# Reaching a target lattice parameter a for TaNb2V2N5 (R3m) by adjusting the pressure

We want the lattice parameter a of TaNb2V2N5 (R3m) to equal 3.0239 Å, within 0.0010 Å. The setting we vary is the pressure. Each run is a PBE calculation in Quantum ESPRESSO. Only the following settings can be chosen for a run: 0, 2, 4, 6 and 8 GPa.

We begin at 0 GPa. The first run gives 3.0433 Å. The current value is too high. Here the physics helps, since pressure usually shortens the lattice parameters. The next setting is therefore 4 GPa. It gives 3.0303 Å. The last two runs define a straight line. That line hits the target near 6.0 GPa. We run at 6 GPa, the nearest setting, and obtain 3.0243 Å. The result is close enough to the target of 3.0239 Å. We can stop the search now.

The table below lists every run described above, in the order in which it was made.

\begin{tabular}{lr}
\hline
pressure (GPa) & a (Å) \\
\hline
0 & 3.0433 \\
4 & 3.0303 \\
6 & 3.0243 \\
\hline
\end{tabular}